At which strain along [010] under uniaxial stress does the mean nearest-neighbour distance of ZrHfTi2Si4 (Pm) reach 2.544 Å, within 0.002 Å? Calculations with PET-OMAD-S in UPET answer this. Runs are available only at -1.5, 0, +1.5 and +3 %.

The run at 0 % comes first and gives 2.522 Å. So far the value was too low. The next setting, +1.5 %, lies on the side indicated by the fact that stretching a crystal usually moves its atoms apart. Its result was 2.532 Å.

By a straight line through the two latest values, the target lies at about +3.3 %. At +3 %, the nearest setting, the result is 2.544 Å. This lies within the tolerance of the target, so the search ends.